We search 9 crystals of the WC type for a maximum zone-centre phonon frequency without LO shift of 556.77 cm⁻¹, within 10.00 cm⁻¹. Candidates are calculated one by one with LDA in SIESTA 5.4.2.

The volume per atom of every candidate is known from earlier calculations. The table lists them.

```
candidate  volume per atom (Å³)
MoP                        14.0
WN                          9.9
NiAg                       13.2
AgPt                       15.3
AgMo                       15.6
TaC                        11.1
NbN                        10.5
TiC                        10.3
MoC                        10.1
```

For crystals of the WC type, earlier results show that a larger volume per atom mostly goes with a lower maximum zone-centre phonon frequency without LO shift. This guides the choice. First comes MoP, with a result of 419.88 cm⁻¹. That is too low. So we take a crystal with a smaller volume per atom: TaC, at 11.1 Å³. It gives 544.78 cm⁻¹. With a straight line through the last two results, we expect the target near a volume per atom of 10.8 Å³. We take NbN (10.5 Å³) and get 563.19 cm⁻¹. The target was 556.77 cm⁻¹, and this crystal meets it. We stop after three runs.